Target: a lattice parameter a of 5.44 Å for B13N2 (R-3m), to within 0.01 Å, by varying the pressure. Calculations were done with PET-MAD-S 1.6 in UPET 0.3.1. Only 0, 4, 8 and 16 GPa can be used as settings for the runs.

A first calculation at 0 GPa yields 5.47 Å. At this stage the value is too high. Given that pressure usually shortens the lattice parameters, the next setting is 8 GPa, at 5.41 Å. Drawing a straight line through the last two results suggests about 4.0 GPa. The nearest setting we can use is 4 GPa, giving 5.44 Å. This is close enough to 5.44 Å, and the search ends after three runs.